We searched for the biaxial strain in the (001) plane that gave FeNi3 (Cu3Au type) a density of 8.932 g/cm³, within 0.020 g/cm³. The calculations used PBEsol in VASP 6.6.1. Runs were possible only at -2, -1, 0, +1 and +2 %.

First we tried 0 %. That gave 9.086 g/cm³. So far the result was too high. It is known that stretching a crystal usually lowers its density. That pointed to +1 % as the next setting. The run gave 9.010 g/cm³. We drew a straight line through the last two results. It hit the target near +2.0 %. We ran the closest setting, +2 %, and got 8.941 g/cm³. That fell within the tolerance. No further run was needed.